This entry searches 12 crystals that contain phosphorus for one with a density of 3.2 g/cm³, within 0.1 g/cm³. Candidates are calculated one by one with PET-OMAD-S+D3(BJ) in UPET.

Known mean atomic mass for each candidate:

```
candidate         mean atomic mass (u)
Ga8SbP7 (F-43m)                     56
Al5As2P3 (R3m)                      38
Al5GaSb2P4 (Cm)                     48
AlGa4P5 (R3m)                       46
Al3InP4 (Pmm2)                      40
Ga4As2PN (I-42m)                    59
AlGa3P4 (P-43m)                     45
Al2SbP (P3m1)                       52
CdSiP2 (I-42d)                      51
Al5GaP6 (P-4m2)                     33
Ga2SbP (P-4m2)                      73
CuP2 (P2_1/c)                       42
```

Trend for crystals that contain phosphorus: higher mean atomic mass, mostly higher density. Used to guide the search. CuP2 is calculated first. It gives 4.6 g/cm³. Too high, so the search moves to a lower mean atomic mass. Al5As2P3 has 38 u and gives 3.0 g/cm³. The last two results, joined by a straight line, point to a mean atomic mass of about 38 u. Al3InP4, at 40 u, is the closest left. It gives 3.2 g/cm³. This is the one that was looked for, with the target of 3.2 g/cm³ met.